## Finding the pressure that gives TiSi (Pnma) a chosen lattice parameter a

This section searches for the pressure that gives TiSi (Pnma) a lattice parameter a of 6.340 Å, within 0.006 Å, using LDA in CP2K 2026.2. The workflow can run calculations only at 0, 2.5, 5 and 7.5 GPa.

The first run, at 2.5 GPa, gives 6.378 Å.

So far the result is too high, and pressure usually shortens the lattice parameters. The search therefore moves to 5 GPa, on the side that corrects this, and obtains 6.343 Å.

With that, the target is reached within the tolerance and the workflow stops.